Screening crystals that contain hydrogen for a target effective electron mass

The question is which of 15 crystals that contain hydrogen has an effective electron mass of 1.382 mₑ, within 0.100 mₑ. The effective electron mass is calculated with rVV10 in VASP 6.6.1, one candidate at a time. Here are the band gaps of the candidates, taken from calculations done before:

\begin{tabular}{lr}
\hline
candidate & band gap (eV) \\
\hline
H4CN2O (Pnma) & 5.0 \\
MgH6C2 (P2\_1/c) & 3.4 \\
HgH6C2 (P2\_1/c) & 3.9 \\
H4CSN2 (P2\_12\_12) & 2.9 \\
SnH22C16Br6N2F2 (P-1) & 1.7 \\
H3CF (P2\_1/c) & 6.7 \\
H3C8NOF2 (P2\_1/c) & 0.9 \\
TeH27C17 (P-1) & 1.7 \\
H27C17S (P-1) & 2.6 \\
H15C14SO (P-1) & 0.6 \\
Te4H6C13 (P-1) & 1.2 \\
H16C11O2 (P-1) & 2.7 \\
H21C20 (P-1) & 1.5 \\
H3CBr (P2\_1/c) & 4.0 \\
H3CCl (P2\_1/c) & 5.1 \\
\hline
\end{tabular}

What helps in picking candidates is that, for crystals that contain hydrogen, earlier results mostly pair a larger band gap with a smaller effective electron mass.

I started with H4CN2O, which gives 0.900 mₑ. To bring the value up, the next candidate needs a smaller band gap. That is H3CBr, with 4.0 eV, which gives 1.401 mₑ. So this crystal is the one, found after two runs.